## Which biaxial strain in the (010) plane brings AlInSbP (Pmm2) to the target volume per atom?

Using r2SCAN in GPAW, we look for the biaxial strain in the (010) plane at which AlInSbP (Pmm2) has a volume per atom of 26.62 Å³, give or take 0.06 Å³. Calculations are only available at the following settings: -1.5, -0.75, 0, +0.75 and +1.5 %.

To begin with, we calculate at 0 % and get 27.16 Å³.

With the value too high at this point, the physics helps: stretching a crystal usually gives it more volume. Following that, the next setting is −1.5 %, which gave 26.62 Å³. That is within the tolerance, so the search stops here.